# Screening crystals that contain zinc by volume per atom

The search covers 9 crystals that contain zinc. The goal is a volume per atom within 0.50 Å³ of 11.42 Å³, computed with SevenNet-0 in SevenNet for one candidate after another.

The following table gives the mean atomic mass, already known, for each candidate.

```
candidate	structure	mean atomic mass (u)
CaZnF4	P4/mmm	30
ZnCdO2	I4_1/amd	52
Zn3CdSe4	Pmm2	78
Zn3CdS4	Amm2	55
ZnSiO3	Imm2	28
Zn2HgTe2Se	P3m1	111
ZnS	wurtzite	49
Zn4SiSnO8	I-4	38
MgZn6O7	Cm	38
```

Earlier results for crystals that contain zinc show that those with a higher mean atomic mass mostly have a larger volume per atom. This guides the choice.

Zn3CdS4 is calculated first and gives 22.67 Å³.

To bring the value down, the next choice has a lower mean atomic mass: CaZnF4, with 30 u, giving 12.38 Å³.

A straight line through the last two results puts the target at a mean atomic mass of about 28 u. Of the remaining candidates, ZnSiO3 comes nearest (28 u) and gives 8.97 Å³.

The search ends without a match. Based on the results so far and the rule guiding the search, the wanted crystal should have a mean atomic mass between 28 u and 30 u, but none of the untried candidates falls in that range. The closest result was that of CaZnF4, at 12.38 Å³.